For Zr3HfO8 (P-42m), we searched for the biaxial strain in the (110) plane yielding a density of 7.468 g/cm³ within 0.009 g/cm³, with each run calculated at the PBEsol level in VASP 6.6.1. Runs can be carried out only at -3, -2, -1 and 0 %, with no intermediate settings.

At 0 %, the initial run returns 7.284 g/cm³. It is known that stretching a crystal usually lowers its density. As the value reached so far is too low, the search moves to the side this points to, where -2 % gives 7.448 g/cm³. Moving in the same direction to -3 %, since the last step had not gone far enough, we find 7.470 g/cm³. This value is within the tolerance, so the search ends after three runs.